Among 9 oxygen vacancies, we look for one with a defect formation energy of 5.79 eV, to within 0.10 eV. Calculations use SevenNet-l3i5 in SevenNet, one candidate per run.

From earlier calculations, the maximum shift of a host atom of each candidate is already known:

```
candidate  crystal structure                                               defect  max. shift of a host atom (Å)
AlGa3O6                   R3            O vacancy (site 2 of 2), cell of 39 atoms                          0.511
Zn5CdO6                   R3            O vacancy (site 1 of 4), cell of 23 atoms                          0.253
Mg5ZnO6                 Amm2            O vacancy (site 5 of 6), cell of 47 atoms                          0.353
MgZnO2                  P3m1  O vacancy (next to 3 Mg and 1 Zn), cell of 35 atoms                          0.284
Hf5N5O2                 C2/m                          O vacancy, cell of 35 atoms                          0.176
SiGeSn2O8               Cmm2            O vacancy (site 4 of 4), cell of 23 atoms                          0.572
TiSiN2O                   Cc                          O vacancy, cell of 39 atoms                          0.243
InAgO2                  R-3m                          O vacancy, cell of 27 atoms                          0.673
La5YO9                    Cm            O vacancy (site 4 of 9), cell of 44 atoms                          0.309
```

Earlier results for oxygen vacancies point to a trend. A larger maximum shift of a host atom mostly comes with a lower defect formation energy, so we pick candidates accordingly.

We start with the O vacancy in SiGeSn2O8. Its defect formation energy comes out as 3.80 eV. The result is below the target, which points to a crystal with a smaller maximum shift of a host atom. For the O vacancy in MgZnO2, with a maximum shift of a host atom of 0.284 Å, the value obtained is 5.72 eV. This crystal meets the target, and the search ends after two runs.